## Matching a wanted effective hole mass among crystals of four elements

Goal: find which of 10 crystals of four elements has an effective hole mass of 0.96 mₑ, within 0.03 mₑ. Candidates are calculated one at a time with rVV10 in VASP. Known minimum direct gap of the candidates, from earlier calculations:

```
candidate    structure  minimum direct gap (eV)
HfTiN2F2         P-4m2                      2.3
WMo3Te4Se4        Imm2                      0.9
Si4Sn4Te9S3         P1                      1.0
Mo2TeSeS2         P3m1                      1.1
ScGeSbS4           R3m                      0.4
ScGe2SbSe5        P3m1                      0.7
H4SeCN2         Pmc2_1                      2.6
W3MoTeSe7           Cm                      1.2
Ge4Sn4TeSe7         Pm                      0.7
WMoTeS3         P2_1/m                      1.1
```

Earlier results show that for crystals of four elements the minimum direct gap and the effective hole mass mostly rise together: a larger minimum direct gap, a larger effective hole mass. The choice follows this rule.

H4SeCN2 comes first and gives 1.05 mₑ. The result is above the target, so the next candidate has a smaller minimum direct gap. HfTiN2F2, at 2.3 eV, gives 1.13 mₑ. The result for HfTiN2F2 runs against the rule of thumb, showing that minimum direct gap is not the only factor. We continue. Since the value is too high, we pick W3MoTeSe7, whose minimum direct gap is smaller at 1.2 eV. The result is 0.98 mₑ. This crystal is therefore the one looked for. Search complete after three runs.